## A target ionisation energy among films that contain sulfur

The task is to find which of 8 films that contain sulfur has an ionisation energy of 4.627 eV, within 0.070 eV. The ionisation energy is calculated for one candidate at a time with PBE+D3 in CP2K. The crystal structures were relaxed beforehand with a different method, PBEsol. Values of the band gap, known from earlier calculations, are available for every candidate:

| candidate | crystal structure | film | band gap (eV) |
|---|---|---|---|
| ZnHg2Te2S(010) | Imm2 | 8.8 Å | 0.55 |
| Li2Ga2Se3S(010) | Cm | 3.9 Å | 2.77 |
| Mg2ZnS3(11-20) | P-3m1 | 9.1 Å | 1.02 |
| KCu3S2(100) | C2/m | 13.2 Å | 0.25 |
| Zn3Cd2Te2S3(11-20) | R3m | 6.1 Å | 1.91 |
| Na3PS4(001) | I-43m | 10.4 Å | 2.48 |
| KHS(110) | P2_1/m | 9.5 Å | 3.23 |
| CdSO4(100) | Pmn2_1 | 9.8 Å | 2.99 |

The choice of candidate follows a trend from earlier results for films that contain sulfur: where the band gap is larger, the ionisation energy is mostly higher as well.

For KCu3S2(100), the first candidate, the result is 3.349 eV.

The result is too low, so the next candidate has a larger band gap: Mg2ZnS3(11-20), with 1.02 eV. It gives 5.035 eV.

The linear estimate from the last two results is a band gap of about 0.83 eV. The closest remaining candidate is ZnHg2Te2S(010), with 0.55 eV. It gives 4.625 eV.

This crystal meets the target of 4.627 eV, found after three runs.